Target: a mean nearest-neighbour distance of 2.84 Å, within 0.03 Å, among 9 crystals of space group Imm2. Each candidate is calculated separately with PBE in VASP.

The mean atomic mass of each candidate is already known:

| candidate | mean atomic mass (u) |
|---|---|
| NbCrO4 | 35 |
| ScAlInN3 | 38 |
| Ga3As2P | 65 |
| SnPb4Te4Se | 154 |
| IrRu3 | 124 |
| SrCaRu2O6 | 43 |
| GaSb2AsP2 | 75 |
| Ga2In3As2N3 | 68 |
| AlB4Sb5 | 68 |

Trend for crystals of space group Imm2 from earlier results: higher mean atomic mass, mostly larger mean nearest-neighbour distance. The search follows this trend. The search begins with ScAlInN3, for which the calculated mean nearest-neighbour distance is 2.14 Å. Since the result falls short of the target, the search turns to IrRu3, whose mean atomic mass is higher, at 124 u. Its result is 2.67 Å. A straight line through the last two results puts the target at a mean atomic mass of about 152 u. Of the remaining candidates, SnPb4Te4Se comes nearest (154 u). It gives 3.17 Å. The closest result was that of IrRu3, 2.67 Å. By the computed values and the search rule, the wanted mean atomic mass lies between 124 u and 154 u. The list of untried candidates contains none in this range, and the search ends here without a match.